Among 13 crystals of three elements, we search for one with a band gap of 4.3 eV, within 0.1 eV, calculating each candidate in turn with HSE06 in VASP 6.6.1. We take the structures as relaxed with PBE and do not relax them again. Below, each candidate appears with its known mean atomic mass.

```
candidate  structure  mean atomic mass (u)
Na5Br4Cl      I4/mmm                    47
MnZnTe2           Cm                    94
CsGaS2          C2/c                    67
Ce3HfO8       P4/mmm                    61
CdZnS2        P6_3mc                    60
HfGeO4          Cmmm                    53
BiVO4           Pbcn                    54
LiNbS3           R3c                    39
AgInTe2       P4/mmm                   119
Zr3TiO8         Amm2                    37
HfTiO4       P-42_1m                    48
Li6CdO4     P4_2/nmc                    20
Sr4TeSe3       Pm-3m                    89
```

In earlier results for crystals of three elements, candidates whose mean atomic mass is higher mostly have a band gap that is smaller. This guides which one the search tries.

We begin with HfGeO4, which gives 3.1 eV. Since the value lies below the target, we choose Zr3TiO8 for its lower mean atomic mass, 37 u. Its result is 4.3 eV. With that, the search finds its crystal and ends.